# A wanted volume per atom for NbO (Pm-3m) by adjusting the biaxial strain in the (001) plane

Sought: the biaxial strain in the (001) plane that brings the volume per atom of NbO (Pm-3m) to 12.43 Å³, within 0.04 Å³. Each run uses PBE in CP2K 2026.2. The available settings are -2, -1, 0, +1 and +2 %. No other setting can be run.

Starting at −2 %, the result is 12.24 Å³. It is known that stretching a crystal usually gives it more volume. Because the current value is too low, the next run used 0 % and obtained 12.65 Å³. A linear estimate puts the target at roughly −1.1 %, so the next run is at −1 %, the closest setting. It gives 12.44 Å³. That result is within the tolerance, and the search stops after three runs.